Among 10 crystals that contain niobium, a crystal with a mean nearest-neighbour distance of 2.01 Å, within 0.03 Å, is sought. The candidates are calculated individually with LDA in SIESTA 5.4.2. Known values of mean atomic mass for the candidates are listed in the following table.

| candidate | structure | mean atomic mass (u) |
|---|---|---|
| NbMo3Se8 | Pmm2 | 84 |
| TaNb3N4 | P-6m2 | 64 |
| NbS2 | R-3m | 52 |
| TaNbO4 | Pmmm | 56 |
| Ta3NbS10 | Pm | 68 |
| NbSiC2 | P6_3mc | 36 |
| NbZn3 | Cu3Au type | 72 |
| Nb6AlAs | Pm-3 | 82 |
| Ta2NbC3 | Immm | 82 |
| MgNb3 | Pm-3n | 76 |

In earlier results for crystals that contain niobium, the mean atomic mass and the mean nearest-neighbour distance mostly rise together, so that a higher mean atomic mass tends to accompany a larger mean nearest-neighbour distance. This informs the choice of candidate.

NbSiC2 is calculated first. Its mean nearest-neighbour distance is 1.95 Å. Since the value falls short of the target, the next candidate has a higher mean atomic mass. This is TaNbO4 (56 u), which yields 2.00 Å. This crystal therefore meets the requirement, and the search concludes after two runs.